Calculations with PBE in VASP 6.6.1 were used to find the strain along [001] under uniaxial stress that brings the density of Ta2Nb4CN2 (C2) to 10.471 g/cm³ within 0.004 g/cm³. The computed settings are restricted to -1, -0.5, 0, +0.5 and +1 %.

The initial calculation at −1 % yields 10.495 g/cm³. The value obtained so far is too high, and stretching a crystal usually lowers its density. The search therefore moved to 0 %, where the result is 10.450 g/cm³. The last two results, connected by a straight line, meet the target at about −0.47 %. At −0.5 %, the closest available setting, the result is 10.473 g/cm³. This value lies within the tolerance of the target, and the search stops here.